The question is which of 14 crystals that contain tantalum reaches a formation energy of -1.08 eV/atom, within 0.04 eV/atom. We answer it by calculating one candidate after the other with optB88-vdW in CP2K. We start from the mean atomic mass of the candidates, known in advance and given in the following table.

| candidate | structure | mean atomic mass (u) |
|---|---|---|
| TaVMo | P3m1 | 109 |
| TaReTe2S2 | P3m1 | 114 |
| ZrTa3C4 | Pmmm | 85 |
| TaNb | R-3m | 137 |
| ZrTaSi2Ge2 | C2 | 79 |
| TiTaC2 | P4/mmm | 63 |
| TaSeS | R3m | 97 |
| TaNbB2 | P4/mmm | 74 |
| TaWAs2Cl2 | P-6m2 | 98 |
| TaAs | WC type | 128 |
| TaWSeS3 | P3m1 | 90 |
| TaMoTe2S2 | P3m1 | 99 |
| TaNbW2Se8 | Pmm2 | 106 |
| TaNb2N3 | Immm | 68 |

Among crystals that contain tantalum, a higher mean atomic mass has mostly gone together with a higher formation energy in earlier results, and this guides our choice.

1. Starting with TaAs, we obtain -0.48 eV/atom.
2. This is too high, so we turn to a crystal with a lower mean atomic mass: TaSeS, whose mean atomic mass is 97 u. It gives -1.08 eV/atom.

This value is within the tolerance, so this crystal is the one we wanted.